Calculations with PBEsol in VASP are used to find out which strain along [0001] under uniaxial stress brings the density of SiSnC2 (P3m1) to 5.456 g/cm³, to within 0.006 g/cm³. No settings other than -3, -2, -1 and 0 % can be used in the calculations.

At 0 %, the first calculation gives 5.421 g/cm³. Because stretching a crystal usually lowers its density, and the value at this point is too low, it makes sense to move to −1 %. This run gave 5.459 g/cm³.

This is within the tolerance of the target, so the search ends here. Interpolation between the runs gives about −0.92 % as the setting for exactly 5.456 g/cm³.